Which of 8 crystals that contain vanadium has a formation energy of -1.3272 eV/atom, within 0.0400 eV/atom? We calculate the formation energy for one candidate at a time with rev-vdW-DF2 in VASP 6.6.1.

As a guide, here is the known mean atomic mass of every candidate.

```
candidate	structure	mean atomic mass (u)
Zr3VC4	Pm-3m	46.6
VCrCl6	R3	39.5
VSn2Se6	P-3m1	84.7
ZrNbVS6	P3m1	47.5
VCl3	R-3	39.3
VReTe2S2	P-6m2	92.7
NbVSe2S2	P-3m1	61.0
VPb3PO8	R3m	64.0
```

For crystals that contain vanadium, earlier results show that a higher mean atomic mass mostly goes with a higher formation energy. This guides the choice. The first calculation, for VCl3, gives a formation energy of -1.4139 eV/atom. The value is too low. Next comes Zr3VC4, whose mean atomic mass is higher, at 46.6 u. It gives -0.7186 eV/atom. A linear estimate from the last two points gives a mean atomic mass of about 40.2 u. Of those left, VCrCl6 comes nearest, with 39.5 u. It gives -1.3292 eV/atom. That matches the target of -1.3272 eV/atom. The search ends here.